For TiSnPb2O6 (I4/m), we look for the biaxial strain in the (100) plane that brings the mean nearest-neighbour distance to 2.116 Å, within 0.002 Å. The runs are done with PBE in VASP 6.6.1. Runs can only be done at -2, -1, 0, +1 and +2 %. Nothing in between is available.

A first run at −2 % gives a value of 2.103 Å.

We know that stretching a crystal usually moves its atoms apart. With the value so far too low, the next setting to try is −1 %. It gives 2.117 Å.

This meets the tolerance, which ends the search after two runs.

An exact value of 2.116 Å would lie at about −1.07 %, by interpolation between runs.